### Finding, among crystals of two elements, a crystal that meets a required minimum direct gap

This section follows a search among 13 crystals of two elements for a minimum direct gap of 6.357 eV, within 0.200 eV, in which the candidates are calculated one at a time with AM05 in ABINIT. It should be said that the structures were not relaxed in these calculations but had been relaxed beforehand with PBEsol.

The candidates are listed below together with their mean atomic mass, which is known already.

```
candidate            mean atomic mass (u)
BaO (NiAs type)                      76.7
LuF3 (ReO3 type)                     58.0
MgSe (wurtzite)                      51.6
CsO (Immm)                           74.5
SiO2 (P3_121)                        20.0
Na2S (antifluorite)                  26.0
GeC (wurtzite)                       42.3
TiO2 (P4_2/mnm)                      26.6
BeSe (zinc blende)                   44.0
CdSe (wurtzite)                      95.7
InP (zinc blende)                    72.9
ZnSe (wurtzite)                      72.2
GaAs (wurtzite)                      72.3
```

Earlier results for crystals of two elements show that those with a higher mean atomic mass mostly have a smaller minimum direct gap. This guides the choice among the candidates.

The first candidate is GaAs, whose minimum direct gap comes out as 0.469 eV. Since the result falls short of the target, we turn to a lower mean atomic mass and take SiO2, with 20.0 u, which gives 6.158 eV. The value lies within the tolerance, so this is the crystal the search was meant to find.